Screening crystals of space group I-4m2 that contain phosphorus by band gap

Which of 10 crystals of space group I-4m2 that contain phosphorus has a band gap of 1.0 eV, within 0.1 eV? We calculated the band gap one candidate at a time with r2SCAN+D3(BJ) in VASP. For each candidate the volume per atom is already known from earlier calculations:

```
candidate   volume per atom (Å³)
AlIn2As2P                   25.2
GaIn2As2P                   25.2
AlGa2P3                     20.1
Al4GaAs3P2                  21.6
AlSb2P3                     24.8
Al8Sb4As3P                  25.4
In5As4P                     27.5
Al8Sb4AsP3                  24.7
AlGa4As4P                   22.0
AlIn2P3                     23.5
```

In earlier results for crystals of space group I-4m2 that contain phosphorus, the band gap was mostly smaller where the volume per atom was larger. The search uses this as a guide.

The search began with AlIn2As2P, with a result of 1.2 eV. Too high, so a larger volume per atom was needed next. Al8Sb4As3P, with a volume per atom of 25.4 Å³, yields 1.0 eV. The result falls within the tolerance, so this is the crystal the search was looking for.